Pressure needed for a target density in Mo3Se4 (R-3)

Target: density of Mo3Se4 (R-3) at 6.96 g/cm³ ± 0.02 g/cm³. Variable: pressure. Method PBEsol, program unnamed. Runs are available only at -2, -1, 0, 0.3, 0.7, 1.5, 3, 5, 7.5 and 10 GPa.

First run at 10 GPa gives 7.80 g/cm³. The result is too high, and pressure raises the density. That points to 7.5 GPa, which was run next and gives 7.63 g/cm³. Estimate by straight line: -2.35 GPa. Next run at -2 GPa: 6.61 g/cm³.

A line through the last two results gives about 1.26 GPa. Nearest setting is 1.5 GPa, result 7.11 g/cm³. From a linear fit to the last two runs, target near 0.45 GPa. Closest setting 0.3 GPa gives 6.97 g/cm³. 0.3 GPa gives 6.97 g/cm³, which meets the target of 6.96 g/cm³. Five runs in total.